# Volume per atom of Mg14AlSb (P-6m2) as a function of biaxial strain in the (10-10) plane

Target: a volume per atom of 22.337 Å³ for Mg14AlSb (P-6m2), within 0.030 Å³. Variable: biaxial strain in the (10-10) plane. Method: SevenNet-l3i5 in SevenNet 0.13.0. Runs can be made only at -3.6, -2.4, -1.2 and 0 %. Settings in between cannot be run.

The search begins at 0 %, with a result of 22.529 Å³.

Because stretching a crystal usually gives it more volume and the current value is too high, the next setting to try is -1.2 %. This yields 22.346 Å³. The tolerance is met. The search stops here.